The target is a mean nearest-neighbour distance of 2.4824 Å for Al2CoNi (P2/m), with a tolerance of 0.0030 Å. The biaxial strain in the (010) plane is varied between runs, each calculated with PBE in VASP 6.6.1. At settings other than -1.5, -0.75, 0, +0.75 and +1.5 %, no runs could be done.

At 0 %, the first calculation yields 2.5005 Å. The current result is too high, and stretching a crystal usually moves its atoms apart. This fixes the side on which the next setting is chosen. At −0.75 % the calculation gives 2.4824 Å. The result therefore agrees with the target of 2.4824 Å within the tolerance, and no further run is needed.